Task: find, among 12 crystals of space group P6_3/mmc, a crystal whose band gap is 0.59 eV (tolerance 0.03 eV). Method: PBE, program: GPAW, one candidate per run.

The mean atomic mass is already known for each candidate and is listed below.

| candidate | mean atomic mass (u) |
|---|---|
| NbN | 53.46 |
| RbVF3 | 38.68 |
| KNbSe2 | 72.49 |
| RbNiI3 | 104.97 |
| Ta2InC | 122.18 |
| RbVCl3 | 48.55 |
| Zr2SN2 | 48.50 |
| RbVBr3 | 75.22 |
| GaCuO2 | 41.32 |
| MnInPt | 121.61 |
| AlCuS2 | 38.66 |
| Ba3BiAs | 139.18 |

In earlier results for crystals of space group P6_3/mmc, the mean atomic mass and the band gap mostly move in opposite directions: a higher mean atomic mass, a smaller band gap. This trend guides the search among the candidates.

We start with RbVCl3. The result is 0.45 eV. The value is below the target. The next candidate, AlCuS2, has a lower mean atomic mass of 38.66 u and yields 1.48 eV. Fitting a straight line to the last two results gives a mean atomic mass of roughly 47.21 u. Of those left, Zr2SN2 (48.50 u) is nearest, and its value is 0.61 eV. This crystal meets the target 0.59 eV within the tolerance, so it is the one sought. The search ends after three runs.